Which of 12 crystals that contain arsenic has a band gap of 0.38 eV, within 0.05 eV? I calculate the band gap with LDA in SIESTA, one candidate at a time. All calculations start from structures relaxed with another method, r2SCAN.

The following table gives the known mean atomic mass of every candidate.

| candidate | structure | mean atomic mass (u) |
|---|---|---|
| CuSiAsS | R3m | 49.7 |
| Al3As2N | Cmc2_1 | 40.8 |
| BaSrAs2O6 | Cm | 47.1 |
| In6As5P | P3m1 | 91.2 |
| Al5Ga3Sb4As4 | Cm | 70.7 |
| Al2GaAs2P | I-4m2 | 50.8 |
| Al4In2As3P3 | Cm | 54.6 |
| Al3Ga2As5 | R3m | 59.5 |
| GaInAs2 | P4/mmm | 83.6 |
| In4As3P | P-43m | 89.4 |
| SrPd2SbAs | I4mm | 99.4 |
| TaNb2MoAs4 | Pmm2 | 95.3 |

For crystals that contain arsenic, a higher mean atomic mass has mostly gone with a smaller band gap in earlier results, and this guides my choice.

For In4As3P, the first candidate, I get a band gap of 0.00 eV. I need a higher value, so I go to a crystal with a lower mean atomic mass. For Al5Ga3Sb4As4, with 70.7 u, I get 0.15 eV. The last two results, joined by a straight line, point to a mean atomic mass of about 42.0 u. I pick Al3As2N, the nearest remaining candidate with 40.8 u, which gives 1.58 eV. A straight line through the last two results puts the target at a mean atomic mass of about 65.9 u. Of the candidates left, Al3Ga2As5 comes nearest (59.5 u), and it gives 0.96 eV. After four runs, I have not found the crystal I am looking for. The results so far and the rule that guided the search put its mean atomic mass between 59.5 u and 70.7 u, but none of the candidates I have not yet tried falls in that range. The closest result was for Al5Ga3Sb4As4, at 0.15 eV.